The volume per atom of GaIn3TeSe3 (Cm) should come to 28.653 Å³, within 0.020 Å³. Calculations in SIESTA with LDA show at which strain along [001] under uniaxial stress this happens. Runs are possible only at -1, 0, +1 and +2 %.

The first try uses +2 % and yields 28.863 Å³.

The current result is too high. It is known that stretching a crystal usually gives it more volume. This points to 0 %, which gives 28.659 Å³. This lies within the tolerance, so the search ends after two runs.